This study identifies, by calculation, the biaxial strain in the (001) plane required for the in-plane stress of GaCuS2 (I-42d) to equal 0.7 GPa within 0.1 GPa. All runs use MS-PBEl as implemented in VASP. No settings other than -1.5, -0.75, +0.75 and +1.5 % were included in the calculations.

An initial run at -0.75 % yields -0.6 GPa.

The result to date is too low. It is established that more stretching needs more tensile stress, so the search continues with +1.5 %, for which a value of 1.6 GPa is obtained.

A straight line through the last two runs reaches the target at approximately +0.58 %. The nearest available setting, +0.75 %, gives 0.7 GPa.

Agreement with 0.7 GPa is thus achieved within the tolerance, concluding the search after three runs.